The task is to find, among 10 crystals of space group I-4m2 that contain sulfur, a crystal whose longitudinal speed of sound is 4.6 km/s within 0.1 km/s. Each candidate is calculated in turn with PET-OMAD-S, using UPET. Earlier calculations give the volume per atom of each candidate:

```
candidate   volume per atom (Å³)
In2CuAsS2                 23.105
Hg5Se4S                   28.100
Hg5Se2S3                  26.680
BeCd2Te2S                 26.694
MgCd2Te2S                 30.477
Zn2CdSe2S                 23.015
CdHg2S3                   25.117
Mg5Se4S                   25.384
Mg2Zn2CdS5                21.570
MgZn2Se2S                 22.420
```

Earlier results hold a useful trend for crystals of space group I-4m2 that contain sulfur. Their longitudinal speeds of sound mostly fall as their volumes per atom rise, so a larger volume per atom points to a lower longitudinal speed of sound, and this guides the choice.

We start with BeCd2Te2S and obtain 3.8 km/s. Too low, so we move to a smaller volume per atom. For In2CuAsS2, with 23.105 Å³, the result is 4.3 km/s. The value falls short of the target. A crystal with a smaller volume per atom is next, MgZn2Se2S with 22.420 Å³, and it gives 4.6 km/s. This crystal is the one sought, and the search ends.